Calculations with vdW-DF-cx in SIESTA, carried out for one candidate at a time, are used to find which of 8 films with (001) faces has an electron affinity of 1.5 eV within 0.2 eV. All structures had been relaxed with PBEsol prior to the calculations reported here. Earlier calculations give the band gap of each candidate, as listed in the following table.

| candidate | crystal structure | film | band gap (eV) |
|---|---|---|---|
| La2O3(001) | P-3m1 | 12.1 Å | 4.020 |
| RhAsTe(001) | P2_13 | 6.2 Å | 0.341 |
| ZrGeO4(001) | I4_1/a | 10.5 Å | 3.824 |
| Al4GeO8(001) | C2/m | 15.1 Å | 1.937 |
| RbCl(001) | rock salt | 16.3 Å | 5.252 |
| Ba2ZrO4(001) | I4/mmm | 13.4 Å | 2.909 |
| ZrTiO4(001) | P2_1 | 15.2 Å | 2.645 |
| HfO2(001) | Pbca | 15.1 Å | 3.307 |

Earlier calculations on films with (001) faces indicate that band gap and electron affinity mostly move in opposite directions: a larger band gap usually accompanies a smaller electron affinity. The candidates are chosen accordingly.

The search begins with RhAsTe(001), whose electron affinity comes out as 4.5 eV. The value lies above the target. The search therefore moves to Ba2ZrO4(001), with a larger band gap of 2.909 eV, and obtains 0.4 eV. Joining the two latest results by a straight line gives a band gap of roughly 2.220 eV for the target. Among those left, Al4GeO8(001) (1.937 eV) is nearest, and its result is 4.8 eV. The last two results, taken on a straight line, point to a band gap of about 2.666 eV. The closest remaining crystal, ZrTiO4(001) with 2.645 eV, gives 1.5 eV. The calculation for ZrTiO4(001) gives 1.5 eV, which meets the target of 1.5 eV. The search required four runs.